**A beginner's guide to choosing among sheets that contain tellurium by interlayer binding energy**

We want to find, among 11 sheets that contain tellurium, a crystal with an interlayer binding energy of 0.4419 J/m², allowing 0.0100 J/m² either way. The interlayer binding energy is calculated for one candidate after another with PET-MAD-S 1.6+D3(BJ) in UPET. Earlier calculations give the layer spacing for every candidate, as shown in the following table.

```
candidate                           form  layer spacing (Å)
InTe          parallel, Te over a hollow             8.8139
Sc2Te2Se            parallel, Te over Te             9.9127
Ga2TeSe    turned 180°, Se over a hollow             8.1987
Bi2Te2Se            parallel, Te over Se            10.2188
ScSbTeSe2  parallel, Te over a deeper Se             9.6864
BiSbTe3             parallel, Te over Te            11.5688
BiSbTeSe2           parallel, Se over Sb            10.0308
As2Te2S             parallel, Te over As             9.8125
MoTeSe           turned 180°, Se over Mo             6.7294
Sb2TeSe2            parallel, Se over Te            10.8100
BiSbTe2Se        turned 180°, Te over Te            11.1852
```

When we look at earlier results for sheets that contain tellurium, a larger layer spacing tends to go with a lower interlayer binding energy. That gives us a sensible way to choose. To begin, we take As2Te2S, which gives 0.3458 J/m². We are below the target, so we go to Ga2TeSe, whose layer spacing of 8.1987 Å is smaller. This gives 0.2846 J/m². With Ga2TeSe, the search moved away from the target despite the rule of thumb. The layer spacing does not decide everything, and we continue. Since the value falls short, we look for a smaller layer spacing. MoTeSe has 6.7294 Å, and its result is 0.4395 J/m². We are now close enough to the target of 0.4419 J/m², and this crystal is the one we wanted.